We look for the pressure that brings the density of Bi (Imma) to 11.95 g/cm³ (tolerance 0.08 g/cm³), calculating with PBEsol in the unnamed plane-wave code. The calculations can be run at 0, 0.3, 0.7, 1.5, 3, 5, 7.5 and 10 GPa and at no other settings.

At 0 GPa, the calculation gives 10.72 g/cm³. The value so far is too low. Since pressure raises the density, the next setting is 0.3 GPa, which gives 10.78 g/cm³. From a linear estimate the target lies at about 6.15 GPa. Running at the nearest setting, 5 GPa, yields 11.57 g/cm³. A straight line through the last two runs reaches the target at about 7.26 GPa. The nearest available setting is 7.5 GPa, which gives 12.00 g/cm³. This is within the tolerance, so the search ends.